Setting the volume per atom of ZnAg6Si (Pmm2) by biaxial strain in the (001) plane

The target is a volume per atom of 16.66 Å³ for ZnAg6Si (Pmm2), within 0.02 Å³. To find the biaxial strain in the (001) plane that gives it, runs with r2SCAN in the unnamed code were made. Calculations can only be run at 0, +0.75, +1.5 and +2.25 %.

At 0 %, the first run gives 16.59 Å³. Because stretching a crystal usually gives it more volume, a value that is too low calls for a move toward +1.5 %. The run there gives 16.84 Å³. Drawing a straight line through the last two results puts the target near +0.42 %, so the next run is at +0.75 %. It gives 16.71 Å³. Neither 0 % nor +0.75 % comes within the tolerance, although their results enclose 16.66 Å³ and no setting lies between them. Of the two, +0.75 % is closer, with 16.71 Å³. Interpolating linearly gives about +0.44 % as the point where 16.66 Å³ would be reached.